Adjusting the strain along [010] under uniaxial stress to set the mean nearest-neighbour distance of ZrHfO4 (Pc)

The question here is at which strain along [010] under uniaxial stress the mean nearest-neighbour distance of ZrHfO4 (Pc) reaches 2.049 Å, within 0.001 Å. We answer it with LDA calculations in SIESTA 5.4.2. For this question the available settings are -2, -1, 0, +1 and +2 %. Intermediate values cannot be run.

We start at +1 % and obtain 2.055 Å. The result so far is too high, and stretching a crystal usually moves its atoms apart. On that basis the search continues with -1 %, which returns 2.044 Å.

Following a straight line through the last two runs leads to roughly -0.1 %. The closest available setting, 0 %, yields 2.049 Å. That is within tolerance: 0 % gives 2.049 Å, against a target of 2.049 Å.